Selecting a crystal by its band gap from among crystals that contain strontium

Which of 12 crystals that contain strontium has a band gap of 6.3 eV, within 0.2 eV? The band gap is calculated for one candidate at a time, with PBE in VASP 6.6.1. Values of the formation energy from earlier calculations are available for all candidates and are listed below.

```
candidate   structure  formation energy (eV/atom)
Sr3Li4PbN4      I-42m                      -0.355
SrCaC2O6       Pmc2_1                      -2.305
BaSrF4         P4/mmm                      -3.887
SrSi2        I4_1/amd                      -0.364
SrZr2PbO6        I4mm                      -2.888
Sr2ScTaO6      P4/mmm                      -3.147
SrCaMg4        P6_3mc                      -0.103
SrZnPt           Ima2                      -0.570
BaSrHfSnO6       P4/n                      -2.816
NaSr2CBr         P4mm                      -0.224
BaSrTi2O6        I4mm                      -3.120
CsSrCl3            P1                      -2.325
```

In earlier results for crystals that contain strontium, the formation energy and the band gap mostly move in opposite directions: a higher formation energy goes with a smaller band gap. This is used to select the next candidate.

For NaSr2CBr, taken first, the result is 0.0 eV.

Too low. We move to a lower formation energy and take BaSrF4, whose formation energy is -3.887 eV/atom. The result is 6.4 eV.

The result falls within the tolerance, and the search among the crystals stops here after two runs.